Our aim was to find a candidate among 14 films with (100) faces with an electron affinity within 0.100 eV of 3.553 eV. The calculations were done one crystal at a time in GPAW 26.7.0 with PBE. The table below lists the band gap of each candidate, taken from earlier calculations.

| candidate | crystal structure | film | band gap (eV) |
|---|---|---|---|
| Ga2SeS2(100) | Imm2 | 5.6 Å | 1.71 |
| GeTe(100) | Pnma | 6.0 Å | 0.85 |
| Al2SbAs(100) | P-4m2 | 14.8 Å | 0.54 |
| AlGa2SbAs2(100) | Imm2 | 8.4 Å | 0.74 |
| AlB2N3(100) | Imm2 | 6.8 Å | 2.25 |
| NaLiC2(100) | Imm2 | 8.1 Å | 3.64 |
| MgHg2Te2Se(100) | I-4m2 | 6.9 Å | 0.88 |
| Cs2CdCl4(100) | I4/mmm | 13.4 Å | 2.94 |
| Mg2Ti3O8(100) | C2/m | 9.7 Å | 3.11 |
| Sr2ZrTiO6(100) | I4/m | 8.5 Å | 2.88 |
| CdBiS2Br(100) | C2/m | 13.3 Å | 0.80 |
| RbAlF4(100) | P4/mbm | 5.2 Å | 5.78 |
| HfTiO4(100) | Pmn2_1 | 7.8 Å | 3.89 |
| Al2Ga3AsP4(100) | Imm2 | 3.9 Å | 2.08 |

For films with (100) faces, a larger band gap usually goes along with a smaller electron affinity, based on earlier results. This helped us choose the next candidate.

The first candidate is NaLiC2(100), and its electron affinity comes out as 0.979 eV. Since this is too low, the next candidate should have a smaller band gap. We chose Al2SbAs(100) (0.54 eV) and got 4.340 eV. A straight line through the last two results puts the target at a band gap of about 1.27 eV. Of the candidates left, MgHg2Te2Se(100) comes nearest (0.88 eV), and it gives 4.334 eV. The value is above the target, so we picked AlB2N3(100), which has a larger band gap (2.25 eV). Its result is 3.271 eV. Drawing a straight line through the two latest results, we expect the target near a band gap of 1.89 eV. The closest remaining candidate is Ga2SeS2(100) at 1.71 eV, which gives 4.214 eV. Following a straight line through the last two points, the target should be at a band gap of roughly 2.09 eV. Al2Ga3AsP4(100) (2.08 eV) is the closest remaining candidate, and it gives 3.514 eV. This matches 3.553 eV within the tolerance, so the search is over.